GaInSbN (Pmc2_1): finding the right strain along [001] under uniaxial stress for a target volume per atom

Take GaInSbN (Pmc2_1). Which strain along [001] under uniaxial stress gives it a volume per atom of 20.925 Å³, to within 0.010 Å³? We'll find out by running PBEsol in the unnamed code. Runs are possible at -2, -1, 0, +1 and +2 %. That's the full list.

First run: 0 %. Result: 20.994 Å³. Right now we are too high. Here is the physics: stretching a crystal usually gives it more volume. That points to -2 %. The result is 20.869 Å³. Draw a straight line through the last two runs. It hits the target at about -1.1 %. The nearest setting we can use is -1 %. There we get 20.925 Å³. This one is within the tolerance. So we are finished. It took three runs.